We want the biaxial strain in the (11-20) plane that brings the density of AlW2N (P6_3/mmc) to 13.27 g/cm³, to within 0.02 g/cm³. Calculations with PET-OMat-S in UPET are used to find it. In this workflow the setting can take the values -3, -2, -1 and 0 % and nothing in between.

The first run, at 0 %, gives 13.13 g/cm³. The next run uses -1 %. It was chosen because the value so far is too low and because stretching a crystal usually lowers its density. The result is 13.27 g/cm³. Since this is close enough to 13.27 g/cm³, within the tolerance, no further runs are needed. The search took two runs in total.